The target here is a work function of 3.455 eV for Nb5VN3 (Cm), accepted within 0.020 eV. Runs at different values of the thickness of a film with (010) faces are calculated with PBE in VASP until one meets it. No run can be made at settings other than 4.6, 9.1, 13.7 and 18.2 Å.

A first run is made at 9.1 Å. It gives 3.753 eV. The value so far is too high, but one run gives no direction. A second run at 18.2 Å gives 3.793 eV. The last step went the wrong way, so the next run is at 4.6 Å, on the other side. It gives 3.443 eV. This value matches 3.455 eV within the tolerance, which ends the search.